### Finding a crystal with the right effective hole mass among single layers

The question here is which of 11 single layers has an effective hole mass of 0.724 mₑ, within 0.070 mₑ. We calculate the effective hole mass one candidate at a time with HSE06+D3 in VASP 6.6.1. Earlier calculations give us the band gap of every candidate, as listed here:

| candidate | band gap (eV) |
|---|---|
| Al2Se5 | 2.4 |
| MgPSe3 | 3.1 |
| SiBiTe3 | 2.0 |
| MgCl2 | 7.5 |
| YSiTe3 | 1.7 |
| InSiTe3 | 1.5 |
| SnS2 | 2.5 |
| Ga2SnI6 | 3.1 |
| In2TeSe | 1.9 |
| InS | 2.6 |
| InGeTe3 | 1.6 |

Among single layers, earlier results show that a larger band gap mostly comes with a larger effective hole mass. This guides which candidate we try next.

We start with MgCl2, and its effective hole mass comes out as 0.943 mₑ. The result exceeds the target. The next choice, Ga2SnI6, has a smaller band gap of 3.1 eV and gives 2.094 mₑ. That went the wrong way: Ga2SnI6 took us away from the target. The band gap is only a rough guide. Being above the target, this result points to a crystal with a smaller band gap. InGeTe3, whose band gap is 1.6 eV, gives 0.267 mₑ. From the last two results, a straight line says we need a band gap of roughly 2.0 eV. Among the remaining crystals, SiBiTe3 is nearest with 2.0 eV. Its result is 0.766 mₑ. That settles it: this is the crystal we were looking for, found after four runs.